## Among crystals that contain magnesium, a crystal with a given effective electron mass

Here 10 crystals that contain magnesium are searched for an effective electron mass of 0.379 mₑ, within 0.006 mₑ, with one candidate at a time calculated by LDA in CP2K.

Values of the band gap for all candidates are available from earlier calculations and appear below.

| candidate | structure | band gap (eV) |
|---|---|---|
| Mg4Te2SeS | P-42m | 1.72 |
| MgCdSeS | Cm | 1.35 |
| Mg4TeSe3 | P3m1 | 1.39 |
| MgSiN2 | Pna2_1 | 4.21 |
| Mg2Ge2As3P | C2 | 1.03 |
| MgZn2Se3 | P3m1 | 1.35 |
| Mg6Te2SeS3 | Pmm2 | 1.72 |
| MgCu2SiSe4 | I-42m | 0.72 |
| MgSe | zinc blende | 2.32 |
| MgZn2O3 | C2/m | 1.76 |

Among crystals that contain magnesium, a larger band gap has mostly gone with a larger effective electron mass in earlier results, and this guides the search. To begin with, MgCu2SiSe4 is calculated and yields 0.100 mₑ. The value falls short, so the choice falls on a larger band gap: MgSiN2 (4.21 eV) yields 0.381 mₑ. The crystal thus meets the target within the tolerance, and the search ended.